At what thickness of a film with (11-20) faces does the band gap of ZnCd3Se4 (P3m1) reach 1.39 eV, within 0.05 eV? We answer this with calculations using LDA in CP2K. The structures were not relaxed with the same method: that step was done earlier with PBEsol. Only the following settings are available for runs: 4.2, 6.3, 8.4 and 10.5 Å.

We begin at 8.4 Å and obtain 1.60 eV. The value is above the target. With only one run we do not yet know the direction, so we try 4.2 Å and obtain 2.30 eV. The last step went the wrong way, so we try 10.5 Å, on the other side. This gives 1.38 eV. The value falls within the tolerance, so no further runs are needed. In all, the search took three runs.